Task: find which of 8 films that contain oxygen has an ionisation energy of 8.98 eV, within 0.10 eV. The ionisation energy is calculated for one candidate at a time with HSE06 in the unnamed code. The following mean nearest-neighbour distances come from earlier calculations on the candidates.

```
candidate	crystal structure	film	mean nearest-neighbour distance (Å)
MoO2(111)	fluorite	8.5 Å	2.0891
ZnGeO3(10-11)	R-3	4.1 Å	1.8764
Nb2Cu3O8(001)	P-1	11.5 Å	1.8743
CuWO4(010)	P2/c	5.5 Å	1.8524
Ca2PtO4(100)	Pbam	8.6 Å	2.0748
ZnMoO4(110)	P2/c	7.2 Å	1.7932
ZrO2(110)	P2_1/c	10.9 Å	2.0359
CoAs2O6(10-11)	P-31m	9.1 Å	1.8107
```

For films that contain oxygen, the ionisation energy is mostly lower where the mean nearest-neighbour distance is larger, according to earlier results. The next candidate is chosen on this basis.

The first candidate is CuWO4(010), with an ionisation energy of 8.26 eV. Since the value is too low, the next candidate is ZnMoO4(110), whose mean nearest-neighbour distance is smaller (1.7932 Å). Result: 9.04 eV. This crystal is the match, found after two runs.